We looked for the share of P replaced by Sb at which LiZnP (half-Heusler) has a Young's modulus of 112 GPa, to within 3 GPa, using PBEsol in SIESTA 5.4.2. Runs were only possible at 0, 25, 50, 75 and 100 %.

A first run was made at 100 % and gave 80 GPa. After the first run at the end of the range gave too low a value, the only settings left were on one side of it. We ran 75 % next. The result was 84 GPa. The direction was right, but the step fell short. We went further, to 25 %, and got 113 GPa. This was within the tolerance, so the search ended after three runs. Interpolated between the runs, exactly 112 GPa would be reached at about 26.7 %.